Using LDA in the unnamed plane-wave code, the refractive index was calculated for one candidate at a time, to find which of 11 crystals that contain gallium reaches 1.933, within 0.050. For reference, here is the band gap of every candidate, taken from previous calculations.

```
candidate,band gap (eV)
Al2GaInN4 (I-4),2.26
AlGaO3 (R3c),4.22
GaInO3 (P6_3/mmc),1.73
GaP (zinc blende),1.38
GaAgO2 (P6_3/mmc),0.85
LiGaO2 (P6_3/mmc),2.91
GaCuO2 (P6_3/mmc),1.20
Ga2BP3 (Cc),0.95
Sc3GaInN5 (R3m),1.01
Sc3Ga2N5 (R-3m),0.82
GaCuO2 (R-3m),1.18
```

The choice is guided by earlier results for crystals that contain gallium. In these, crystals with a larger band gap mostly have a lower refractive index. Starting with GaCuO2 (R-3m), the calculated refractive index is 2.446. Too high, so we looked for a larger band gap. The choice is Al2GaInN4, whose band gap is 2.26 eV, and the result is 2.347. That is too high, so a crystal with a larger band gap comes next: LiGaO2, with a band gap of 2.91 eV. It gives 1.887. That settles it. This crystal is the one looked for, after three runs in total.